# Finding the pressure that gives CaOsSeO2 (P4/mmm) a chosen volume per atom

The aim is a volume per atom of 15.90 Å³ for CaOsSeO2 (P4/mmm), within 0.09 Å³, and the setting to vary is the pressure. Each run is a PBE calculation in VASP. The runs I have available cover 0, 3, 6, 9 and 12 GPa and nothing in between.

My first calculation is at 0 GPa. It gives 16.86 Å³.

The current result is too high. I use the fact that pressure lowers the volume per atom, so 6 GPa is the natural next step. It gives 15.93 Å³.

The result lies within the tolerance of the target, so I am done after two runs.